We searched for the thickness of a film with (10-10) faces that brings the electron affinity of Mg2SnS3 (P-3m1) to 2.993 eV within 0.020 eV, calculating each setting with HSE06@PBE in GPAW 26.7.0. The crystal structures had been relaxed beforehand with r2SCAN. The available runs are restricted to 6.6, 9.8, 13.1 and 16.4 Å, and intermediate settings were not computed.

We started at 6.6 Å, which gives 3.272 eV. With the first run at an extreme setting giving too high a value, there was only one way to go, and 9.8 Å was run next, giving 3.044 eV.

The last step helped but did not go far enough, so 13.1 Å, further along, came next and gave 2.981 eV. The result falls within the tolerance, so no further runs are needed. In total the search took three runs.